The task is to find the strain along [001] under uniaxial stress at which ZrHfO4 (I4_1/a) has a uniaxial stress of -1.09 GPa, within 0.20 GPa, using SevenNet-l3i5 calculations in SevenNet. Not every setting is open to calculation. Runs can be carried out at -1, -0.5, +0.5 and +1 % only.

To begin with, a calculation at +1 % yields 2.32 GPa. The result so far is too high, and physics points the way: more stretching needs more tensile stress. Moving accordingly to +0.5 % gives 1.23 GPa. Drawing a straight line through the last two results points to roughly -0.56 %. The closest setting on offer, -0.5 %, yields -1.12 GPa. This lands close enough to the target of -1.09 GPa, and the search stops there.